Calculations with PBE in VASP 6.6.1 were used to find the strain along [100] under uniaxial stress at which NiWO4 (P2/c) attains a density of 7.700 g/cm³, within 0.008 g/cm³. Runs are restricted to the settings -2.4, -1.2, 0, +1.2 and +2.4 %.

At 0 %, the first calculation yielded 7.779 g/cm³.
Because stretching a crystal usually lowers its density, a value that is too high indicates on which side the next setting should lie. Accordingly, +2.4 % was tried, with a result of 7.702 g/cm³.
With this, the target was reached to within the tolerance after two runs in total.